### Finding the pressure at which Al (fcc) reaches the wanted lattice parameter a

The task was to find, by calculation with PBEsol in VASP 6.6.1, the pressure at which Al (fcc) has a lattice parameter a of 3.83 Å within 0.01 Å. Keep in mind that we can run it at 0, 4, 8 and 16 GPa, and at no other setting.

At 0 GPa, the first calculation gave 4.01 Å. The value so far is too high. Since pressure usually shortens the lattice parameters, the next setting belongs on the side that corrects this, so I tried 4 GPa, which gives 3.96 Å. The linear estimate from the two latest runs is about 14.4 GPa. At 16 GPa, the nearest setting available, the result was 3.83 Å. This result is close enough to 3.83 Å, so no further runs are needed. The search took three runs in total.

Here are all the runs described above, in the order I made them.

```
pressure (GPa)  a (Å)
0                4.01
4                3.96
16               3.83
```